The search covers 11 crystals of space group I-4m2, with the aim of finding a minimum optical phonon frequency of 83 cm⁻¹ (tolerance 5 cm⁻¹). Candidates were calculated one after another with PBE in CP2K.

Earlier calculations give the following values of the bulk modulus for the candidates.

| candidate | bulk modulus (GPa) |
|---|---|
| Si2Ge3Sn | 62.18 |
| AlGa2AsP2 | 72.28 |
| AlB2AsP2 | 115.12 |
| NiPtSi | 186.98 |
| PdPtSi | 182.29 |
| Al3SbAs2 | 59.47 |
| Al2InBi3 | 36.40 |
| HfGeO4 | 165.80 |
| AlIn2AsP2 | 62.37 |
| Cd3Se2S | 47.92 |
| SiGe | 73.46 |

Within crystals of space group I-4m2, earlier results link a higher bulk modulus to a higher minimum optical phonon frequency in most cases. The candidates were chosen on this basis.

The search starts with AlIn2AsP2, which gives 55 cm⁻¹.

Since the value falls short of the target, SiGe was taken next because of its higher bulk modulus of 73.46 GPa. The result is 85 cm⁻¹.

With this result within the tolerance, the search is complete. It required two runs.